Tuning the band gap of Si3Ge3N8 (R3) by biaxial strain in the (0001) plane

At which biaxial strain in the (0001) plane does the band gap of Si3Ge3N8 (R3) come to 3.15 eV, within 0.01 eV? The question is addressed by calculations with PBE, carried out in GPAW. Runs can be carried out at -3.6, -2.4, -1.2 and 0 %, and at no other settings.

A first calculation is made at 0 % and gives 2.87 eV.

Because the opening run at the extreme end of the range already produced a value below the target, the search could move in one direction only. At -2.4 % the result was 3.11 eV.

Although the last step went the right way, it fell short, so the next run is made further on at -3.6 %. It yields 3.15 eV.

This lies within the tolerance, and the search ends.